The question is which of 10 crystals of the NiAs type has a density of states near the Fermi level of 0.273 states/eV per atom, within 0.020 states/eV per atom. The density of states near the Fermi level is calculated with revPBE in GPAW, one candidate at a time.

Values of the mean nearest-neighbour distance from earlier calculations are available for all candidates and are shown below.

```
candidate  mean nearest-neighbour distance (Å)
IrSn                                    2.7305
HfC                                     2.3856
YTe                                     3.1185
ZrSe                                    2.7680
HfN                                     2.2874
SiC                                     2.0524
ZrS                                     2.6496
TiSe                                    2.6221
CoSe                                    2.4728
ZrTe                                    2.9411
```

Among crystals of the NiAs type, a larger mean nearest-neighbour distance has generally gone together with a higher density of states near the Fermi level in earlier results, which helps to decide which candidate to try.

Starting with TiSe, the calculation gives 0.667 states/eV per atom.

To bring the result down, a crystal with a smaller mean nearest-neighbour distance is needed, and SiC, with a mean nearest-neighbour distance of 2.0524 Å, gives 0.119 states/eV per atom.

Following a straight line through the last two results, the target should lie at a mean nearest-neighbour distance of about 2.2125 Å. The nearest candidate still available is HfN, with 2.2874 Å, and it gives 0.268 states/eV per atom.

The result lies within the allowed deviation from the target, and this crystal ends the search.